The question here is which of 9 crystals of space group Pmm2 has a density of 4.9 g/cm³, within 0.3 g/cm³. The density was calculated with PBEsol in VASP, for one candidate at a time. Before the search, the mean atomic mass of each candidate was already available. It is listed below.

| candidate | mean atomic mass (u) |
|---|---|
| In2B2AsP3 | 52.39 |
| LaGaPt2Ge | 134.28 |
| Hg4TeSeS2 | 134.13 |
| AlGa5As3P3 | 57.77 |
| Ta3Nb3Sn2 | 132.37 |
| Si5Ge6Pb | 65.28 |
| Si5Ge3 | 44.79 |
| Co6RhRu | 69.70 |
| CoPtAsP | 89.98 |

For crystals of space group Pmm2, earlier results indicate that the density is mostly higher where the mean atomic mass is higher. The choice of candidates follows this trend.

For the first candidate, Ta3Nb3Sn2, the calculation yields a density of 12.1 g/cm³. Too high a value calls for a lower mean atomic mass. The next candidate is In2B2AsP3, at 52.39 u, and it gives 4.8 g/cm³. This crystal satisfies the target of 4.9 g/cm³, which ends the search.